This section records a search among 11 crystals of space group R3m for one with a longitudinal speed of sound of 4.678 km/s, within 0.100 km/s. Each candidate was calculated in turn with MACE-MPA-0+D3(BJ) in MACE 0.3.16. For all candidates, the mean atomic mass was known beforehand. It is listed here.

| candidate | mean atomic mass (u) |
|---|---|
| CuSiAsS | 49.7 |
| Zn2Be3Cd2Se7 | 66.8 |
| ZnHgSe2 | 106.0 |
| Zn2Be3Cd2S7 | 43.4 |
| Zn2Be3Cd2Te7 | 91.1 |
| Mg4Zn3O7 | 29.0 |
| NbAg3Te3Se | 109.8 |
| BeSnAs2 | 69.4 |
| In5Sb2AsP2 | 95.4 |
| SrTiO3 | 36.7 |
| ZnAl4As4Se | 55.2 |

I relied on a trend seen in earlier results for crystals of space group R3m: where the mean atomic mass is higher, the longitudinal speed of sound mostly falls. I started with ZnAl4As4Se, which gives 5.655 km/s. That is too high, so I turned next to a crystal with a higher mean atomic mass: BeSnAs2, whose mean atomic mass is 69.4 u. It gives 4.624 km/s. This crystal is the one I was looking for.